## Matching a target degree of spin polarisation near the Fermi level within crystals of three elements

Find one of 11 crystals of three elements whose degree of spin polarisation near the Fermi level is 28.73 %, within 3.00 %. You compute the candidates one after another using rVV10 in VASP. All calculations use geometries relaxed beforehand with PBE. Here is the known mean atomic mass of each candidate.

| candidate | structure | mean atomic mass (u) |
|---|---|---|
| CoNiSn2 | Pmm2 | 88.76 |
| Fe4Co3Ni | I4/mmm | 57.36 |
| Sr2Co2O5 | P4/mmm | 41.46 |
| Mn2FeGe | Ama2 | 59.59 |
| Mn3Co3Pt2 | P4mm | 91.47 |
| Co3Ni2Pd2 | R3m | 72.43 |
| MnPtO4 | Cmmm | 52.34 |
| Zn2FePd | P4/mmm | 73.26 |
| Sr2Ni2O5 | P4/mmm | 41.40 |
| LaMnSi | P4/nmm | 73.98 |
| Sr2Fe2O5 | P4/mmm | 40.77 |

For crystals of three elements, previous calculations show that mean atomic mass and degree of spin polarisation near the Fermi level mostly move in opposite directions. A higher mean atomic mass thus points to a lower degree of spin polarisation near the Fermi level, and we choose accordingly.

For Zn2FePd, the first candidate, you obtain 49.36 %. That is too high, so the next candidate has a higher mean atomic mass: CoNiSn2, with 88.76 u. It gives 49.72 %. CoNiSn2 goes against the rule of thumb and takes the value further from the target. Clearly the mean atomic mass alone does not decide, and you carry on. To bring the value down, you take Mn3Co3Pt2, with a higher mean atomic mass (91.47 u), and obtain 28.26 %. That matches the target of 28.73 %, and the search ends after three runs.